**Search for the thickness of a film with (11-20) faces that gives AlN (wurtzite) a target electron affinity**

Sought: the thickness of a film with (11-20) faces at which the electron affinity of AlN (wurtzite) reaches 2.94 eV, within 0.02 eV. This is answered by calculations with PBE in VASP. Runs are restricted to the settings 4.7, 6.3, 7.8 and 9.4 Å.

A first run at 9.4 Å gives 2.87 eV. An extreme setting was used first and produced a result below the target. Only one side of the range is left to search. 7.8 Å gave 2.95 eV. With 2.95 eV at 7.8 Å, the target of 2.94 eV is reached. Total: two runs.